We look for the biaxial strain in the (0001) plane that gives SnSeS (P-3m1) a volume per atom of 24.27 Å³, within 0.02 Å³. Each run is a PBE+D3(BJ) calculation in the unnamed code. The available settings are 0, +0.5, +1 and +1.5 %. No other values can be used.

First we calculate at 0 %. This gives 24.03 Å³. The current value is too low. Because stretching a crystal usually gives it more volume, the next setting is +1 %. This run gives 24.26 Å³. The result is within the tolerance. The search is done.